Problem: find one of 10 crystals of space group I-4m2 with a minimum optical phonon frequency of 27.60 cm⁻¹, allowing 3.00 cm⁻¹. Calculations use WC in SIESTA, one candidate at a time.

The table lists the volume per atom of every candidate, taken from earlier calculations.

<table>
<tr><th>candidate</th><th>volume per atom (Å³)</th></tr>
<tr><td>Hg3TeS2</td><td>28.6</td></tr>
<tr><td>Cd2HgTe3</td><td>33.9</td></tr>
<tr><td>SrGaCuP2</td><td>18.8</td></tr>
<tr><td>In2AgAsSe2</td><td>28.3</td></tr>
<tr><td>MgZn2Se3</td><td>24.2</td></tr>
<tr><td>CaGaCuP2</td><td>17.8</td></tr>
<tr><td>HfGeO4</td><td>12.5</td></tr>
<tr><td>Sc2AgAsSe2</td><td>27.1</td></tr>
<tr><td>Zn3TeS2</td><td>22.4</td></tr>
<tr><td>Al2AgAsSe2</td><td>24.2</td></tr>
</table>

For crystals of space group I-4m2, earlier results indicate that the minimum optical phonon frequency is mostly lower where the volume per atom is larger. The choice of candidates follows this trend.

For HfGeO4, the first candidate, the calculation gives 138.45 cm⁻¹. This result is too high. A crystal with a larger volume per atom is tried next. That is Hg3TeS2, with a volume per atom of 28.6 Å³. It gives 22.17 cm⁻¹. A linear estimate based on the last two runs points to a volume per atom of about 27.8 Å³. In2AgAsSe2, at 28.3 Å³, is the nearest remaining choice and gives 27.93 cm⁻¹. The condition is satisfied, and the search is complete after three runs.